Our question is simple to state: what biaxial strain in the (10-10) plane brings the volume per atom of SiC (P6_3mc) to 10.622 Å³, to within 0.010 Å³? Calculations with PBE+D3(BJ) in SIESTA 5.4.2 will tell us. Runs are available at -0.5, 0, +0.5 and +1 % and at no other settings.

We start at +0.5 % and get 10.529 Å³. A value that is too low can be corrected with some basic physics: stretching a crystal usually gives it more volume. So we move to +1 %. This gives 10.617 Å³. We are now close enough to the target of 10.622 Å³, and the search is complete after two runs.